The aim was to find the pressure at which Lu (hcp) attained a basal-plane product of resistivity and mean free path of 12.35 ×10⁻¹⁶ Ω m² within 0.09 ×10⁻¹⁶ Ω m². Calculations were performed with PBEsol in VASP 6.6.1. Only the settings 0, 2, 4 and 6 GPa were available for the calculations.

The first run, at 0 GPa, gave 13.49 ×10⁻¹⁶ Ω m². An extreme setting was used first, and its result was too high. This left settings on one side only. Of these, 4 GPa was calculated next, with a result of 12.35 ×10⁻¹⁶ Ω m². The result was accordingly accepted as matching the target of 12.35 ×10⁻¹⁶ Ω m², and the search was stopped.